The question is at which biaxial strain in the (0001) plane the band gap of ZrSiC2 (R3m) reaches 2.327 eV, within 0.020 eV. Calculations with GLLB-SC in GPAW answer it. Each crystal structure was first relaxed with PBEsol. The present values were calculated afterwards. Calculations can be performed at 0, +1.2, +2.4 and +3.6 % and at no other setting.

The first setting is 0 %. It yields 2.022 eV. Run 1 used the outermost setting. The value was below the target. Settings past this end do not exist. The search therefore continues inward with +1.2 %. This run gives 2.125 eV.

By a straight line through the last two points, the target lies near +3.6 %. +3.6 % is the nearest setting available. It yields 2.338 eV. The tolerance is met. The search concludes with three runs in total.